Calculations with revTPSS, carried out in VASP 6.6.1, are used to find the share of Ti replaced by Ge at which TiO2 (P6_222) has a formation energy of −2.911 eV/atom, to within 0.070 eV/atom. At settings other than 0, 33.3, 66.7 and 100 %, no runs could be done.

A first run is made at 100 %. It gives −1.591 eV/atom. The value from the first run is too high, and that run used the extreme setting. Accordingly, the search continues on the one remaining side with 33.3 %, which gives −2.485 eV/atom. A linear estimate from the last two results places the target near 2 %. The run is made at 0 %, the closest available setting, and yields −2.902 eV/atom. This result is close enough to the target of −2.911 eV/atom, so the search stops here, after three runs in total.